A band gap of 2.38 eV, within 0.01 eV, is targeted for CaGa4O7 (C2/c) by varying the biaxial strain in the (001) plane. All runs were made in CP2K with PBE+D3. Prior to these calculations, the geometries were relaxed using another method, PBE. Only a fixed set of settings can be used for the runs, namely -2, -1, 0, +1 and +2 %.

The first run, at 0 %, gives 2.49 eV. The value is above the target. Since a single run does not show which way to go, a second one was made at -2 %, giving 2.60 eV. A linear estimate from the last two runs puts the target at about +2.0 %. The closest setting available, +2 %, was used and gives 2.35 eV. The results at 0 % and +2 % bracket the target. A run at +1 %, between the two, yields 2.42 eV. No available setting reaches the target of 2.38 eV within tolerance. It is bracketed by the neighbouring settings +1 % and +2 %, of which +2 % is closer, with 2.35 eV. From a straight line between the two results, the target would be met at about +1.6 %.

All runs described above are listed below in the order in which they were carried out.

```
strain (%)	band gap (eV)
0	2.49
-2	2.60
2	2.35
1	2.42
```